The aim is to find, among 12 crystals of space group P-4, one whose band gap equals 2.5 eV within 0.2 eV. Candidates are calculated one at a time with PBE, using Quantum ESPRESSO.

The formation energy of each candidate is known from earlier calculations and is listed below.

| candidate | formation energy (eV/atom) |
|---|---|
| Pd8PI | -0.17 |
| NaI3O8 | -0.57 |
| Si3SnO8 | -2.37 |
| AlGa3In4N8 | -0.26 |
| In2CuAgSe2S2 | -0.44 |
| Sc4AlGa3N8 | -1.10 |
| Y4AlGa3N8 | -0.97 |
| Si3GeO8 | -2.47 |
| NaLiI6O16 | -0.57 |
| HfSi3O8 | -2.87 |
| LiI3O8 | -0.57 |
| TiSi3O8 | -2.82 |

The choice of candidates follows a trend from earlier results for crystals of space group P-4: a higher formation energy mostly comes with a smaller band gap.

The first candidate is TiSi3O8, with a calculated band gap of 4.4 eV. Since the result exceeds the target, the next candidate has a higher formation energy. This is Sc4AlGa3N8 (-1.10 eV/atom), which gives 2.5 eV. This crystal is therefore the one sought, found after two runs.